**Zn3CdTe2S2 (P-4m2): determination of the biaxial strain in the (001) plane required for a specified strain normal to the plane**

The aim is to establish, by Stillinger-Weber calculations in LAMMPS 22 Jul 2025, the biaxial strain in the (001) plane at which the strain normal to the plane of Zn3CdTe2S2 (P-4m2) equals -1.0 % to within 0.2 %. Runs are limited to -1.6, -0.8, +0.8 and +1.6 %, and no intermediate settings are available.

A first calculation at -1.6 % yields 2.2 %. With the current result too high, the search moves to -0.8 %, because a crystal that is stretched in a plane usually gets thinner across it. The new value is 1.1 %. The last two runs, joined by a straight line, point to about +0.73 %. The run at +0.8 %, the nearest available, gives -1.0 %. The search is complete after three runs: +0.8 %, with a value of -1.0 %.

All calculations referred to above are set out below in the order performed.

| strain (%) | normal strain (%) |
|---|---|
| -1.6 | 2.2 |
| -0.8 | 1.1 |
| 0.8 | -1.0 |